Using rSCAN in VASP 6.6.1, the formation energy was calculated for one candidate at a time, to find which of 11 crystals with the cubic perovskite structure reaches −3.0139 eV/atom, within 0.1000 eV/atom.

The volume per atom of each candidate is known from earlier calculations and listed below.

| candidate | volume per atom (Å³) |
|---|---|
| KBiO3 | 14.89 |
| KNbO3 | 13.05 |
| CsSnI3 | 48.90 |
| YAlO3 | 9.92 |
| TlPbI3 | 49.08 |
| RbCdBr3 | 33.43 |
| BaTiO3 | 12.83 |
| LaAlO3 | 10.78 |
| CsSnBr3 | 39.84 |
| KTaO3 | 12.72 |
| HfPbO3 | 13.93 |

For crystals with the cubic perovskite structure, previous calculations suggest a simple rule: where the volume per atom is larger, the formation energy is mostly higher. The next candidate is picked accordingly.

First in line is HfPbO3. Its formation energy is −2.8378 eV/atom. The result lies above the target. We therefore moved to a smaller volume per atom and tried KTaO3 (12.72 Å³), which gives −2.9631 eV/atom. The search is finished: this is the crystal that was sought, found after two runs.